Among 12 films that contain indium, we look for one whose surface energy lies within 0.04 J/m² of 0.76 J/m². The calculations use UPET at the PET-OMAD-S level, one candidate at a time.

The mean nearest-neighbour distance of each candidate is known from earlier calculations and is listed below.

| candidate | crystal structure | film | mean nearest-neighbour distance (Å) |
|---|---|---|---|
| In4Te3(10-11) | R-3m | 11.1 Å | 2.966 |
| InB2P3(100) | Imm2 | 3.4 Å | 1.982 |
| Ga2InAs3(110) | Cmc2_1 | 8.0 Å | 2.454 |
| AlGaInAs3(010) | Imm2 | 4.1 Å | 2.449 |
| InCuO2(10-10) | R-3m | 5.8 Å | 1.857 |
| In3SbAs2(11-20) | P3m1 | 8.8 Å | 2.660 |
| InMo3Te3(0001) | P6_3/m | 9.1 Å | 2.769 |
| InN(11-20) | wurtzite | 5.4 Å | 2.089 |
| YSc2InN4(100) | I-4m2 | 6.9 Å | 2.217 |
| Ga2In3P5(100) | I-4m2 | 6.0 Å | 2.442 |
| In2AuSb3(010) | Imm2 | 20.9 Å | 2.721 |
| Al2In3P5(100) | I-4m2 | 8.1 Å | 2.433 |

In earlier results for films that contain indium, crystals whose mean nearest-neighbour distance is larger mostly have a surface energy that is lower. This trend steers the search.

The first candidate is AlGaInAs3(010), with a calculated surface energy of 0.55 J/m². Too low. The next choice is YSc2InN4(100), whose mean nearest-neighbour distance of 2.217 Å is smaller, and it yields 1.05 J/m². Linear estimate for the mean nearest-neighbour distance at the target: about 2.352 Å. Nearest remaining candidate: Al2In3P5(100), at 2.433 Å, giving 0.79 J/m². This is the crystal the search was looking for, so it ends here.